Searching crystals of space group Pmm2 for a chosen transverse speed of sound

Our target is a transverse speed of sound of 3.740 km/s, with a tolerance of 0.080 km/s, somewhere among 11 crystals of space group Pmm2. We calculate the candidates one by one with PET-OMAD-S in UPET. Earlier calculations have already provided the mean nearest-neighbour distance of these candidates. They are listed here.

| candidate | mean nearest-neighbour distance (Å) |
|---|---|
| GaIn3As3N | 2.4153 |
| HfTi3Si8 | 2.5048 |
| InB3Sb4 | 2.3428 |
| TaMoN2 | 2.1854 |
| TiRuMo2CN | 2.0539 |
| GaInSbP | 2.5133 |
| Al2In2As3P | 2.4708 |
| Ga3InSb4 | 2.6672 |
| Mg2ZnCdHg2Te6 | 2.7621 |
| GaInSbAs | 2.5801 |
| GaInSbN | 2.2081 |

To choose the next candidate, the workflow relies on earlier results for crystals of space group Pmm2: in these, a larger mean nearest-neighbour distance mostly comes with a lower transverse speed of sound. Our first calculation, for InB3Sb4, gives a transverse speed of sound of 2.750 km/s. The result is below the target. We move to a crystal with a smaller mean nearest-neighbour distance, TiRuMo2CN at 2.0539 Å, and obtain 3.689 km/s. Its result is within the tolerance, so the search stops here with this crystal as the answer.